Finding the pressure at which Se2C (Pa-3) reaches a target effective hole mass

Here is how I found the pressure at which Se2C (Pa-3) has an effective hole mass of 0.88 mₑ, to within 0.03 mₑ. All runs were done with mBJ in VASP. The crystal structures themselves had been relaxed beforehand with r2SCAN+rVV10. I should add that I can only run the calculations at 0, 1.5, 3 and 6 GPa and at nothing in between.

The first run, at 0 GPa, gave 1.40 mₑ.

Since the starting run sat at the extreme end of the range and its result was already too high, the search could only move the other way. I tried 1.5 GPa next and got 1.04 mₑ.

This was in the right direction but still short, so I continued to 6 GPa and got 0.70 mₑ.

From a linear estimate based on the last two runs, the target should lie near 3.6 GPa, so I went to the nearest available setting, 3 GPa, and got 0.88 mₑ.

Since this lies within the tolerance, the search was complete after four runs.